The task is to find, among 11 films that contain niobium, a crystal with a work function of 3.348 eV within 0.050 eV. We use PBE in GPAW 26.7.0 and treat the candidates one by one.

The starting point is the mean nearest-neighbour distance of each candidate, which earlier calculations supply as follows.

```
candidate     crystal structure    film  mean nearest-neighbour distance (Å)
TaNbC2(100)                C2/m  11.1 Å                                2.179
NbW2(001)                I4/mmm  19.4 Å                                2.734
Nb3W(110)                 Fm-3m   6.9 Å                                2.780
TiNbAl4(010)               Amm2   5.9 Å                                2.726
Nb4N5(001)                 I4/m   6.4 Å                                2.063
NbTe2(010)                 C2/m   5.4 Å                                2.692
NbV2Si6(001)               C222   6.5 Å                                2.521
Nb3AsP2(010)               Imm2  10.1 Å                                2.496
NbW2Si6(001)               C2/m  13.5 Å                                2.566
NbWSi4(100)                C2/m   8.0 Å                                2.568
NbP(100)                 I4_1md   6.7 Å                                2.459
```

Among films that contain niobium, a larger mean nearest-neighbour distance mostly goes with a larger work function, as earlier results show. The search uses this relation to choose its candidates.

We begin with NbP(100), which gives 4.635 eV. The value lies above the target. We therefore choose Nb4N5(001), with a smaller mean nearest-neighbour distance of 2.063 Å, and obtain 3.109 eV. A linear estimate from the last two results places the target near a mean nearest-neighbour distance of 2.125 Å. We take TaNbC2(100), the closest of those left at 2.179 Å, and obtain 3.967 eV. This search does not reach its target of 3.348 eV. After three runs, the results and the guiding rule confine the mean nearest-neighbour distance of the wanted crystal to values between 2.063 Å and 2.179 Å, a range that no untried candidate occupies. The value nearest to it is 3.109 eV, obtained for Nb4N5(001).